**Volume per atom of TiMoN2 (Imm2) as a function of biaxial strain in the (001) plane**

This entry determines the biaxial strain in the (001) plane at which TiMoN2 (Imm2) attains a volume per atom of 9.562 Å³, within a tolerance of 0.020 Å³. The calculations use r2SCAN and were run in VASP 6.6.1. The available settings are restricted to -2.4, -1.6, -0.8 and 0 %, and no intermediate values can be computed.

At 0 %, the starting point, the result is 9.815 Å³. At this stage the result is too high. It is known that stretching a crystal usually gives it more volume, and the search therefore moves to -0.8 %, where the value is 9.694 Å³.

A linear estimate from the last two results places the target near -1.67 %. The run is therefore made at -1.6 %, the closest setting available, and yields 9.575 Å³. This result agrees with the target of 9.562 Å³ within the tolerance, and the search ends after three runs.